The aim was to find the strain along [001] under uniaxial stress at which the transverse strain of Si3SnO8 (P2/m) reached -0.496 %, within 0.050 %. Each run was a PET-OMAD-S calculation in UPET 0.3.1. The settings open to the runs were limited to -1.5, -0.75, +0.75 and +1.5 %.

The starting point was -1.5 %, where the value came out as 0.492 %.

The last value was too high. The next setting, -0.75 %, was taken from the side indicated by the fact that a crystal that is stretched in one direction usually shrinks across it, and the run gave 0.240 %.

A linear estimate from the last two runs put the target at about +1.44 %, so the next run was at +1.5 %, the closest setting available. It gave -0.491 %.

This met the target within the tolerance. In all, three runs were made.